For Sc2GaInO6 (Cm), the strain along [010] under uniaxial stress was sought at which the minimum direct gap equalled 3.673 eV to within 0.020 eV. All runs used r2SCAN in the unnamed code. Structural relaxation had been done separately, with PBE. No runs could be made outside the settings -1.5, -0.75, 0, +0.75 and +1.5 %.

The first run, at 0 %, gave 3.738 eV. This was too high. With only one run, the direction was not yet known, so a second run was made at +1.5 %. It gave 3.611 eV.

A straight line through the last two runs reached the target at about +0.77 %. The nearest available setting was +0.75 %, which gave 3.669 eV. That value lay within the tolerance, and the search was closed.

A complete log of the runs, in order of execution, follows.

| strain (%) | minimum direct gap (eV) |
|---|---|
| 0 | 3.738 |
| 1.5 | 3.611 |
| 0.75 | 3.669 |